We search 10 crystals of space group P4/mmm for a minimum direct gap of 1.8 eV, allowing 0.1 eV. One candidate at a time is calculated with RPBE in VASP 6.6.1. Earlier calculations give the mean nearest-neighbour distance of each candidate:

\begin{tabular}{lr}
\hline
candidate & mean nearest-neighbour distance (Å) \\
\hline
LaLu2YO6 & 2.286 \\
ZrHfPb2O6 & 2.269 \\
LuScN2 & 2.337 \\
ScAlN2 & 2.179 \\
HfAl2PbO6 & 2.012 \\
YScN2 & 2.378 \\
LaYAl2O6 & 2.041 \\
HfTiSn2O6 & 2.162 \\
BaSrHf2O6 & 2.264 \\
ScInN2 & 2.319 \\
\hline
\end{tabular}

Among crystals of space group P4/mmm, a larger mean nearest-neighbour distance mostly goes with a smaller minimum direct gap, as earlier results show. The search uses this to pick candidates.

The calculation for ScInN2, the first candidate, gives 0.5 eV.

This is too low, so the next candidate has a smaller mean nearest-neighbour distance: ScAlN2, at 2.179 Å. It gives 0.8 eV.

Below the target: the next choice is LaYAl2O6, with a smaller mean nearest-neighbour distance of 2.041 Å, giving 3.6 eV.

The linear estimate from the last two results places the target near a mean nearest-neighbour distance of 2.130 Å. The closest candidate left is HfTiSn2O6 (2.162 Å), which yields 1.2 eV.

Outcome of the search: no crystal found. The guiding rule, applied to the data collected, narrows the mean nearest-neighbour distance of the wanted crystal to the range from 2.041 Å to 2.162 Å. No candidate left untried has a mean nearest-neighbour distance inside it. Closest so far: HfTiSn2O6, at 1.2 eV.